Using GLLB-SC in GPAW, the effective hole mass of ZnTe (zinc blende) is calculated at several values of the share of Zn replaced by Mg until it comes to 0.43 mₑ, within 0.01 mₑ. Before these calculations, the structures had been relaxed with PBE. The calculations are limited to 0, 50, 75 and 100 %, and no other settings are possible.

The first run, at 50 %, gives 0.34 mₑ.

Too low. One run alone does not tell which way to move, so a second run follows at 75 %, giving 0.42 mₑ.

The result falls within the tolerance. No further runs are needed.